We look for the pressure that brings the volume per atom of SrSe (rock salt) to 28.602 Å³, with a tolerance of 0.100 Å³, using optB88-vdW calculations in SIESTA. Calculations are possible at 0, 1, 2 and 4 GPa, but not at any setting in between.

The first run, at 0 GPa, gives 30.895 Å³. The current value is too high, and pressure lowers the volume per atom. This points towards 2 GPa, where the result is 29.650 Å³.

A straight line through the last two runs reaches the target at about 3.7 GPa. The nearest available setting is 4 GPa, which gives 28.637 Å³. The target of 28.602 Å³ is met within the tolerance, and the search ends here.

Below is a summary of all the runs, kept in the order in which they were made.

```
pressure (GPa)	volume per atom (Å³)
0	30.895
2	29.650
4	28.637
```